For Ti4WC5 (R-3m), the strain along [0001] under uniaxial stress is varied until the volume per atom lies within 0.005 Å³ of 10.210 Å³. The volume per atom at each setting is calculated with SevenNet-0 in SevenNet 0.13.0. Runs are available only at -1, 0, +1 and +2 %.

The first run, at +1 %, gives 10.276 Å³. Because stretching a crystal usually gives it more volume, a value that is too high calls for a move toward 0 %. That run gives 10.243 Å³. The last two results, joined by a straight line, point to about -1.0 %. We run the nearest available setting, -1 %, and obtain 10.212 Å³. This is within the tolerance, and the search ends.